To find a crystal among 11 crystals that contain lithium with an elastic constant C44 of 23.8 GPa (within 1.0 GPa), I calculated candidates one at a time using PBEsol in SIESTA. Based on earlier calculations, the candidates have the following volume per atom:

```
candidate  structure  volume per atom (Å³)
Li2InPTe      P4/mmm                21.613
LiInS2         I-42d                22.710
Li2InAu        F-43m                16.886
LiCuSi         P-62m                13.694
Li3Bi       P6_3/mmc                20.949
Li2AgSb      Heusler                16.922
SrLi2GeS4      I-42m                20.521
Li3Ge          Fm-3m                14.899
LiYTeSe         P3m1                25.139
Li3NbO4        I-42m                11.491
LiYO2       I4_1/amd                12.562
```

For crystals that contain lithium, earlier results suggest that a larger volume per atom usually comes with a lower elastic constant C44, so the choice follows that trend.

The first candidate is LiYO2, and its elastic constant C44 comes out as 61.7 GPa. Since the result is above the target, I picked LiInS2, with a larger volume per atom of 22.710 Å³, and got 23.7 GPa. Close enough: this is the crystal that was wanted.